**Finding the pressure that gives La2ScAlO6 (P4/mmm) a target mean nearest-neighbour distance**

A mean nearest-neighbour distance of 2.049 Å, within 0.002 Å, is targeted for La2ScAlO6 (P4/mmm) by varying the pressure. All runs were made in VASP 6.6.1 with PBEsol. Only a fixed set of settings can be used for the runs, namely 0, 2.5, 5, 7.5 and 10 GPa.

The first run, at 2.5 GPa, gives 2.056 Å.

The value so far is too high. Since pressure usually brings the atoms closer together, the next run uses 5 GPa, which gives 2.048 Å.

This falls within the tolerance, so the search is complete after two runs.